The question is which of 10 crystals that contain strontium has a volume per atom within 0.6 Å³ of 33.6 Å³. Calculations with PBE+rVV10L in VASP 6.6.1 are made for one candidate after another.

The mean atomic mass of each candidate is already known and listed below.

| candidate | mean atomic mass (u) |
|---|---|
| BaSrZr2S6 (P-6m2) | 60.0 |
| Sr2HfRuO6 (I4/m) | 55.1 |
| SrZn2P2 (P-3m1) | 56.1 |
| SrTiO3 (R3m) | 36.7 |
| SrGa2 (P6/mmm) | 75.7 |
| BaSrZr2Se6 (P-6m2) | 88.1 |
| BaSrZr2Te6 (P-6m2) | 117.3 |
| SrCaHfRuO6 (I-4) | 50.3 |
| SrZn2Sb2 (P-3m1) | 92.4 |
| Sr2TiBr2N2 (I4/mmm) | 58.7 |

For crystals that contain strontium, earlier results link mean atomic mass and volume per atom. Those with a higher mean atomic mass mostly have a larger volume per atom. This relation guides the choice.

The search starts with SrZn2Sb2, which gives 27.4 Å³. Since the result is too low, BaSrZr2Te6 is chosen next for its higher mean atomic mass of 117.3 u. It yields 33.6 Å³. The result meets the target of 33.6 Å³ within the tolerance. This crystal is the one sought, and the search ends after two runs.